**A screen of titanium-doped crystals for a chosen maximum gap near the Fermi level**

Using the unnamed code with PBEsol, we calculate the maximum gap near the Fermi level of 8 titanium-doped crystals one at a time, until one reaches 0.6 eV within 0.1 eV.

From earlier calculations, the distance to the site's neighbours of every candidate is already known:

| candidate | crystal structure | defect | mean distance to neighbours (Å) |
|---|---|---|---|
| InBiO3 | R3c | Ti-doped, cell of 40 atoms | 2.088 |
| BiVO4 | I4_1/amd | Ti-doped, cell of 36 atoms | 1.813 |
| BaMoO4 | I4_1/a | Ti-doped, cell of 24 atoms | 1.818 |
| YVO4 | I4_1/a | Ti-doped, cell of 24 atoms | 1.828 |
| La2SeO2 | P-3m1 | Ti-doped, cell of 30 atoms | 1.938 |
| Bi4Sb2Te9 | – | Ti-doped, sheet, cell of 30 atoms | 2.826 |
| Li2TaNbO6 | R3 | Ti-doped, cell of 40 atoms | 1.970 |
| GaAlSb2 | R3m | Ti-doped, cell of 28 atoms | 2.687 |

For titanium-doped crystals, earlier results mostly pair a larger distance to the site's neighbours with a smaller maximum gap near the Fermi level. Candidates are picked with this in mind.

The first candidate is Ti-doped Li2TaNbO6, with a maximum gap near the Fermi level of 3.4 eV. Above target, so we choose a larger distance to the site's neighbours. Ti-doped Bi4Sb2Te9 (2.826 Å) gives 0.6 eV. Here the search ends, since this is the crystal that was looked for.